Goal for LaSnO (P4/nmm): find the share of Sn replaced by Pb at which its lattice parameter a reaches 4.145 Å, within 0.004 Å. We calculate this with r2SCAN in the unnamed code. The available settings are limited to 0, 25, 50, 75 and 100 %, and the answer must be sought among these.

We started at 100 % and got 4.160 Å. Since the first run already used an extreme setting and its value was too high, the search can only move one way. 75 % is next and gives 4.143 Å. Close enough to 4.145 Å, so we're done.